The question here is which biaxial strain in the (010) plane sets the mean nearest-neighbour distance of ZnSiO3 (C2/m) to 1.7966 Å, within 0.0010 Å, and we answer it with vdW-DF2 calculations in SIESTA. Calculations are possible at -2.4, -1.6, -0.8 and 0 % and at no intermediate or further settings.

The first run, at -2.4 %, gives 1.7764 Å. The value so far is too low. Since stretching a crystal usually moves its atoms apart, the next run moves to -0.8 %, which gives 1.7895 Å. A linear estimate from the last two runs places the target near +0.07 %. We run at 0 %, the closest setting available, and obtain 1.7963 Å. This is close enough to the target of 1.7966 Å, which ends the search after three runs.